### Tuning the work function of PtBi (NiAs type) by thickness of a film with (10-10) faces

Calculations (PBEsol, VASP) are used to find at which thickness of a film with (10-10) faces the work function of PtBi (NiAs type) equals 4.185 eV, to within 0.020 eV. The available settings are limited to 3.8, 7.6, 11.3 and 15.1 Å.

At 3.8 Å, 4.718 eV is obtained. With the first value too high and the first setting already at the edge of the range, all remaining candidates lie on one side. The run at 11.3 Å followed, giving 4.187 eV. This meets the target of 4.185 eV within the tolerance. No further runs were made.